Which of 12 crystals of space group I4/m has a formation energy of -1.127 eV/atom, within 0.060 eV/atom? We calculate the formation energy for one candidate at a time, with PBE in VASP 6.6.1. We already have the mean nearest-neighbour distance for all candidates from earlier calculations. They are listed below.

```
candidate	mean nearest-neighbour distance (Å)
Mg2HfSnO6	2.095
Hf5CN4	2.263
Sr2MgReS6	2.517
Zr5CN4	2.297
YIn4N5	2.307
Hf5Te4	2.940
Sr2TiRuS6	2.521
Ti5CN4	2.114
Sr2GaSbO6	2.127
Sr2TiOsS6	2.510
Cs2ZnSnBr6	2.947
Ca2VBiO6	2.050
```

We choose the next candidate with a rule from earlier results. For crystals of space group I4/m, the formation energy is mostly higher when the mean nearest-neighbour distance is larger.

We start with Hf5Te4. The result is -0.639 eV/atom.

The value is above the target. Next comes Sr2MgReS6, whose mean nearest-neighbour distance is smaller at 2.517 Å. The result is -1.040 eV/atom.

The straight line through the last two results reaches the target at a mean nearest-neighbour distance of about 2.425 Å, and Sr2TiOsS6 (2.510 Å) is closest among those left. It gives -1.117 eV/atom.

The result is close enough to -1.127 eV/atom, and the search stops here.